## Si2GeSn3N8 (Pm): determination of the biaxial strain in the (010) plane that yields a specified density

For Si2GeSn3N8 (Pm), the biaxial strain in the (010) plane was sought at which the density equals 5.29 g/cm³ to within 0.01 g/cm³, using UPET with PET-OMat-S+D3(BJ). Only the settings -1.5, -0.75, 0, +0.75 and +1.5 % can be used for the runs.

An initial calculation at 0 % resulted in 5.17 g/cm³. As the result is too low and stretching a crystal usually lowers its density, the search was moved accordingly. With -1.5 %, 5.29 g/cm³ was obtained. With this result inside the tolerance, the search was concluded after two runs.